What biaxial strain in the (0001) plane gives GeTe (R3m) a mean nearest-neighbour distance of 2.772 Å, within 0.002 Å? LDA calculations in CP2K provide the answer. Calculations are available only at -2.4, -1.6, -0.8 and 0 %.

The search starts at 0 %, which gives 2.808 Å.

So far the result is too high, and stretching a crystal usually moves its atoms apart. The search therefore continues with −0.8 %, giving 2.796 Å.

A straight line through the last two runs reaches the target at about −2.40 %. The nearest available setting, −2.4 %, gives 2.773 Å.

This is within the tolerance, so the search ends after three runs.